Using PBEsol in VASP, I searched for the thickness of a film with (111) faces at which Mg2Si (antifluorite) has an ionisation energy of 3.362 eV, with a tolerance of 0.010 eV. In practice, runs were possible at the following settings and no others: 3.7, 7.3, 11 and 14.6 Å.

Starting at 3.7 Å gives a value of 3.580 eV. The first run used the setting at one end of the available range, and the value it gave was too high. This meant that only the settings on one side of it were left to try, so the next run used 11 Å, which gave 3.367 eV. The result is within the tolerance of the target, so the search finished after two runs.